# A target Debye temperature among crystals that contain tin

Search among 13 crystals that contain tin for a Debye temperature of 522 K, within 20 K. Each candidate is calculated separately with MACE-MPA-0, using MACE 0.3.16. From earlier calculations, the mean nearest-neighbour distance of every candidate is known. The values are:

| candidate | structure | mean nearest-neighbour distance (Å) |
|---|---|---|
| Yb3SnO | Pm-3m | 2.5937 |
| Mg4SiSnO8 | P2/m | 1.9591 |
| ZnSn2PbO6 | R3 | 2.1258 |
| HfCd2SnO6 | R3 | 2.1062 |
| Sn4Se3S | Pm-3m | 3.0036 |
| CuPdSnBi | P3m1 | 2.6987 |
| ZnBeSn2As4 | I-42m | 2.4049 |
| Ca12SiSn3O4 | Im-3m | 2.6228 |
| KSn2BiO6 | C2/m | 2.1058 |
| Hf4Cu3SnO12 | Im-3 | 2.0649 |
| Si2GeSnO8 | Immm | 1.8427 |
| Si11Sn | Cm | 2.3848 |
| HfGeSn2O8 | Cmm2 | 1.9898 |

Among crystals that contain tin, a larger mean nearest-neighbour distance has mostly gone with a lower Debye temperature in earlier results. The search uses this as a guide.

1. For ZnSn2PbO6, the first candidate, the calculated Debye temperature is 394 K.
2. Too low, so a smaller mean nearest-neighbour distance is chosen: Si2GeSnO8, at 1.8427 Å. Result: 786 K.
3. Linear estimate: mean nearest-neighbour distance about 2.0334 Å. Nearest remaining candidate: Hf4Cu3SnO12, 2.0649 Å. Result: 468 K.
4. The linear estimate from the last two results is a mean nearest-neighbour distance of about 2.0272 Å. The closest remaining candidate is HfGeSn2O8, at 1.9898 Å, which gives 533 K.

This crystal meets the target 522 K within the tolerance, so it is the one sought. The search ends after four runs.